The volume per atom of GaBAs2 (P-4m2) as a function of strain along [110] under uniaxial stress

Our task is to find the strain along [110] under uniaxial stress that brings the volume per atom of GaBAs2 (P-4m2) to 17.249 Å³, within 0.010 Å³. Each trial is a calculation with LDA, run in GPAW. Not every setting can be computed. The runs are limited to -3.6, -2.4, -1.2 and 0 %.

The search begins at -2.4 %, and this run gives 17.325 Å³. Here the result is too high. Since stretching a crystal usually gives it more volume, we can tell where to look rather than guess. The next run uses -3.6 %, and it yields 17.244 Å³. We are now within the tolerance, and the search is complete.